The maximum zone-centre phonon frequency without LO shift of PaIr3 (Cu3Au type) is to be brought to 166.6 cm⁻¹, within 1.0 cm⁻¹, by choosing the biaxial strain in the (001) plane. Each run is a PBEsol calculation in the unnamed plane-wave code. We may carry out runs at -2.4, -1.2, 0, +1.2 and +2.4 % and at no intermediate or additional settings.

A first calculation at 0 % yields 173.0 cm⁻¹. The value is above the target. With a single run the direction is unknown, so we try +1.2 %, which gives 169.9 cm⁻¹. A straight line through the last two runs reaches the target at about +2.5 %. The nearest available setting is +2.4 %, which gives 166.3 cm⁻¹. That is close enough to the target, so we stop here.